# Which strain along [001] under uniaxial stress gives ScNbO4 (P2/c) the right mean nearest-neighbour distance

Here we're looking for the strain along [001] under uniaxial stress that gives ScNbO4 (P2/c) a mean nearest-neighbour distance of 1.9422 Å, within 0.0006 Å. The calculations are done with r2SCAN in the unnamed plane-wave code. The runs are limited to -2, -1, 0, +1 and +2 %, with nothing in between.

We start at -1 % and get 1.9395 Å. The value so far is too low, and we know that stretching a crystal usually moves its atoms apart. That points us to +1 %, which gives 1.9454 Å. A straight line through the last two runs hits the target at about -0.1 %. The nearest setting we can use is 0 %, which gives 1.9424 Å. This result meets the target within the tolerance, and with three runs made, we're finished.